Using VASP with PBE+D3(BJ), we search for the biaxial strain in the (100) plane that gives InAgCl4 (C2/m) a band gap of 1.747 eV, accepting any result within 0.004 eV of this value. The setup permits computations at -1.5, -0.75, 0, +0.75 and +1.5 %, and no further settings are included in the series.

We begin at 0 %, where the calculation yields 1.795 eV.

The first value is above the target, and to learn which direction to take, we perform a second run at +1.5 %, where the result is 1.746 eV. This lies within the tolerance around the target of 1.747 eV, so the search ends here after two runs.